## Volume per atom of BN (wurtzite) as a function of biaxial strain in the (10-10) plane

Sought here is the biaxial strain in the (10-10) plane at which BN (wurtzite) attains a volume per atom of 5.683 Å³, within 0.020 Å³, as calculated with PBEsol in Quantum ESPRESSO. For this search, the permitted settings are -2, -1, 0, +1 and +2 % and no others.

The first run, at 0 %, gives 5.885 Å³.

So far the value is too high. Since stretching a crystal usually gives it more volume, the next setting lies on the side that corrects this, and −1 % gives 5.780 Å³.

A straight line through the last two runs reaches the target at about −1.9 %. The nearest available setting is −2 %, which gives 5.677 Å³.

This lies within the tolerance, and the search ends here.